### Searching films that contain titanium for a target density of states near the Fermi level

Among 16 films that contain titanium, which one has a density of states near the Fermi level of 0.773 states/eV per atom, within 0.030 states/eV per atom? We calculate the density of states near the Fermi level one candidate at a time with PBE in VASP.

To start with, this is the mean nearest-neighbour distance of each candidate from earlier calculations:

```
candidate         crystal structure                     film  mean nearest-neighbour distance (Å)
HfTiN2(010)                    Pmmn                    4.4 Å                               2.1384
TiAlCoNi(110)                  P4mm                    8.4 Å                               2.4499
HfTi2N3(10-10)                P-3m1                    5.4 Å                               1.9587
TiNi(100)                      Cmcm                   11.2 Å                               2.4960
TiMoC(100)                    I-4m2                    8.5 Å                               2.0463
Ti2Cd(110)                   I4/mmm                   10.1 Å                               2.8128
TiRu(110)                 CsCl type                   13.1 Å                               2.6172
Ti3Al2Ga(001)                     –  14 Å, Al at the surface                               2.7794
TiMoN2(10-10)                 P-3m1                    9.9 Å                               2.0899
TiAl3Ni2(10-10)               P-3m1                    7.2 Å                               2.4569
Ti2Pd3(001)                    Cmcm                    6.9 Å                               2.5982
ZrTiC2(010)                    Pmmn                    6.8 Å                               2.1991
Ti4NbN5(100)                   I4/m                   13.5 Å                               2.0541
Ti2N(001)                  I4_1/amd                    8.9 Å                               2.0631
TiTa2Si4Ge2(001)               C222                    6.7 Å                               2.5940
Ti2SiB(110)                       –    7 Å, B at the surface                               2.2759
```

So, going by earlier results for films that contain titanium, a larger mean nearest-neighbour distance mostly means a higher density of states near the Fermi level, and that is how the candidate is chosen.

Beginning with HfTiN2(010), we get a density of states near the Fermi level of 0.450 states/eV per atom. We're below the target, so we pick TiAlCoNi(110), whose mean nearest-neighbour distance of 2.4499 Å is larger. That gives 0.773 states/eV per atom. That matches the target of 0.773 states/eV per atom, so this is the crystal the search was after.